## Finding the pressure at which Sr2IrS2O2 (I4/mmm) has a given maximum atomic spin moment

Find the pressure for which the maximum atomic spin moment of Sr2IrS2O2 (I4/mmm) equals 0.546 μB, within 0.007 μB. The calculations use SCAN and run in VASP 6.6.1. The structures used here come from an earlier relaxation with PBEsol. Calculations are available only at 0, 2.5, 5 and 7.5 GPa.

The first setting is 5 GPa. The value there is 0.496 μB. Too low. With one point we cannot tell which way to move. So we try 0 GPa. The result is 0.580 μB. A straight line through the last two runs reaches the target at about 2.0 GPa. The nearest setting available is 2.5 GPa. It gives 0.547 μB. That is within the tolerance, and no further run is needed.